Finding a target band gap among crystals of two elements

To find a crystal with a band gap of 5.33 eV, within 0.20 eV, candidates from a set of 11 crystals of two elements are calculated one by one. The calculations use mBJ in VASP 6.6.1. The calculations use structures that had first been relaxed with PBEsol. For every candidate, the mean atomic mass is already known. It is given in the following table.

\begin{tabular}{lrr}
\hline
candidate & structure & mean atomic mass (u) \\
\hline
HgF2 & rutile & 79.5 \\
Na2S & Pnma & 26.0 \\
AlF3 & R-3c & 21.0 \\
RbH & rock salt & 43.2 \\
NaI & rock salt & 74.9 \\
HgS & wurtzite & 116.3 \\
MgSe & rock salt & 51.6 \\
Si5Ge7 & Cm & 54.1 \\
BiSb & P2/c & 165.4 \\
ZrSe2 & P4\_2/nmc & 83.1 \\
PbTe & rock salt & 167.4 \\
\hline
\end{tabular}

Within crystals of two elements, previous results show an opposite trend between the two properties: as the mean atomic mass increases, the band gap mostly decreases. The next candidate is chosen with this in mind. The first candidate is BiSb, and its band gap comes out as 0.00 eV. The last result is too low, so a crystal with a lower mean atomic mass is next: ZrSe2, whose mean atomic mass is 83.1 u. It gives 0.85 eV. That is below the target. The next candidate therefore has a lower mean atomic mass: AlF3, at 21.0 u, which gives 11.30 eV. A linear estimate from the last two results places the target near a mean atomic mass of 56.5 u. The closest remaining candidate is Si5Ge7, at 54.1 u. It gives 0.83 eV. By a linear estimate from the last two results, the target corresponds to a mean atomic mass near 39.9 u. The closest remaining candidate is RbH (43.2 u), which yields 5.47 eV. With this result the search is complete. It took five runs in total.